The task is to find, among 9 crystals that contain silicon, one whose effective electron mass equals 0.60 mₑ to within 0.01 mₑ. Candidates are calculated one after another with LDA, using VASP.

For each candidate, the minimum direct gap is already known from previous calculations:

\begin{tabular}{lr}
\hline
candidate & minimum direct gap (eV) \\
\hline
SiGeSn2O8 (I-4) & 1.9 \\
SiGeO4 (I-4m2) & 4.2 \\
SiGe3O8 (C2) & 3.5 \\
ZnGa2SiO6 (I4/m) & 1.1 \\
Si5SnC6 (C2) & 1.5 \\
SiGeS4 (I4\_1/a) & 1.3 \\
HfSiN2O (Cc) & 3.6 \\
SiO2 (Fd-3m) & 5.3 \\
Zr3Si3N8 (P-6) & 2.1 \\
\hline
\end{tabular}

In crystals that contain silicon, as earlier calculations show, a larger minimum direct gap mostly coincides with a larger effective electron mass. The search takes this tendency as its guide.

The search starts with SiGeSn2O8, which gives 0.23 mₑ. The last result lies below the target, which points to a crystal with a larger minimum direct gap. SiO2, at 5.3 eV, produces 0.61 mₑ. This crystal fulfils the requirement, and no further candidates need to be examined.